At which biaxial strain in the (10-10) plane does ZnGeO3 (R-3) have a volume per atom of 10.41 Å³, within 0.01 Å³? Calculations with PBE in GPAW 26.7.0 provide the answer. The calculations can only be run at the following settings: -1, -0.5, 0, +0.5 and +1 %.

A first calculation at 0 % yields 10.31 Å³. As stretching a crystal usually gives it more volume, and the present value is too low, the search moves towards +1 %. With this setting we obtain 10.43 Å³.

With the target between the values at 0 % and +1 %, the next setting is +0.5 %, between the two, and the result is 10.37 Å³. No setting meets the tolerance. The target of 10.41 Å³ falls between the results for the neighbouring settings +0.5 % and +1 %, and there is no setting between these two to try. Of the two, +1 % comes closer, giving 10.43 Å³. Interpolating linearly, we would expect the target near +0.83 %.